We look for the strain along [0001] under uniaxial stress at which Li5AuCl6 (R3) has a minimum direct gap of 2.794 eV. A deviation of up to 0.008 eV is accepted. Each run is a PBE calculation with GPAW 26.7.0. The list of possible settings is fixed: -1.2, 0, +1.2 and +2.4 %. Runs at other settings are not possible.

The first run, at -1.2 %, gives 2.631 eV. Run one sat at the edge of the available settings. The value it gave was too low. So the search can only move one way from here. Next up is 0 %, which gives 2.695 eV. From a linear estimate, the target lies at about +1.9 %. We pick +2.4 %, the nearest available setting, and get 2.796 eV. The result falls within the tolerance. The search is done, with three runs in total.